## Selecting one of the crystals that contain iron by its net spin moment per atom

Which of 12 crystals that contain iron reaches a net spin moment per atom of 2.05 μB, within 0.07 μB? To answer this, I computed the net spin moment per atom of one candidate at a time with LDA in FLEUR. The structures used here had been relaxed with r2SCAN in advance.

Earlier calculations provide the density of states near the Fermi level for each of the candidates. These values are collected in the table below.

<table>
<tr><th>candidate</th><th>structure</th><th>DOS within 0.2 eV of the Fermi level (states/eV per atom)</th></tr>
<tr><td>FeNiPt2</td><td>P4/mmm</td><td>1.041</td></tr>
<tr><td>TiFeBi2O6</td><td>R-3</td><td>0.520</td></tr>
<tr><td>Ba2FePbO6</td><td>Fm-3m</td><td>0.266</td></tr>
<tr><td>FeCo3</td><td>Cu3Au type</td><td>1.329</td></tr>
<tr><td>TiAlFe2</td><td>Heusler</td><td>0.986</td></tr>
<tr><td>Fe7Ni2</td><td>P-31m</td><td>1.343</td></tr>
<tr><td>Fe3Pt</td><td>Cu3Au type</td><td>1.306</td></tr>
<tr><td>AlFeCo2</td><td>Heusler</td><td>0.384</td></tr>
<tr><td>ThFe2H2</td><td>P6/mmm</td><td>0.988</td></tr>
<tr><td>Fe3As</td><td>P6_3/mmc</td><td>0.976</td></tr>
<tr><td>BiFeO3</td><td>R3m</td><td>0.864</td></tr>
<tr><td>FeCoNiPt</td><td>P4mm</td><td>1.085</td></tr>
</table>

I chose candidates using a trend seen in earlier results for crystals that contain iron: those with a higher density of states near the Fermi level mostly also have a larger net spin moment per atom.

1. The search opened with BiFeO3, which yielded 0.77 μB.
2. The value falls short of the target. I therefore chose a candidate with a higher density of states near the Fermi level, namely Fe7Ni2 (1.343 states/eV per atom), and obtained 2.02 μB.

With this result inside the tolerance, I identified this crystal as the one sought.